### Strain along [11-20] under uniaxial stress and the mean nearest-neighbour distance of SiC (R3m)

The target was a mean nearest-neighbour distance of 1.8825 Å, within 0.0010 Å, for SiC (R3m), to be reached by choosing the strain along [11-20] under uniaxial stress. The calculations were done with PET-OMat-S in UPET 0.3.1. Only -3, -1.5, 0, +1.5 and +3 % were available as settings for the runs.

The starting point was 0 %, where the value came out as 1.8944 Å. The last value was too high. The next setting, -1.5 %, was taken from the side indicated by the fact that stretching a crystal usually moves its atoms apart, and the run gave 1.8824 Å. Since this lay within the tolerance, the search was complete. Exactly 1.8825 Å would have been reached at about -1.49 %, interpolating between the runs.